The aim here is to find which of 9 crystals that contain germanium has a band gap of 2.9 eV within 0.2 eV, calculating the band gap with PBEsol+D3(BJ) in GPAW for one candidate at a time. The calculations start from structures that had already been relaxed with LDA. The candidates are listed below together with their mean atomic mass, known in advance.

```
candidate           mean atomic mass (u)
GeSn (zinc blende)                 95.67
GeO2 (Fd-3m)                       34.88
In2Ge2O7 (C2/m)                    44.26
SiGeO4 (F-43m)                     27.45
GeSn (wurtzite)                    95.67
Lu2SiGe (Pmn2_1)                  112.66
SiGeO4 (Pmma)                      27.45
In2CuGeO6 (P-6m2)                  46.18
Mg2SiGeN4 (Pc)                     25.67
```

Earlier results for crystals that contain germanium show that those with a higher mean atomic mass mostly have a smaller band gap, and this guided the choice of candidates.

For GeSn (wurtzite), the first candidate, the calculated band gap is 0.0 eV. Since the result lies below the target, the next candidate has a lower mean atomic mass. It is In2Ge2O7, at 44.26 u, and it gives 2.2 eV. Being too low, the result leads to SiGeO4 (F-43m), a candidate with a lower mean atomic mass of 27.45 u. Its calculation gives 4.6 eV. A straight line through the last two results puts the target at a mean atomic mass of about 39.36 u. Of the candidates left, GeO2 comes nearest, at 34.88 u, and it gives 2.9 eV. The value is close enough to 2.9 eV to identify this crystal as the one sought, after four runs.